For CuAgAuSn (P3m1), the biaxial strain in the (0001) plane is varied until the mean nearest-neighbour distance comes within 0.001 Å of 2.604 Å, with each setting calculated in VASP at the r2SCAN level. Runs are restricted to the settings -3, -2, -1 and 0 %.

The search is started at 0 %, where 2.595 Å is found.
Because the first run was placed at the end of the available range and its value was too low, the search is restricted to the settings on one side. The next run uses −1 %, and 2.596 Å is obtained.
The direction of the last step was correct, but its size was too small. A further step to −2 % gives 2.604 Å.
This result is accepted as within the tolerance, and the search is concluded.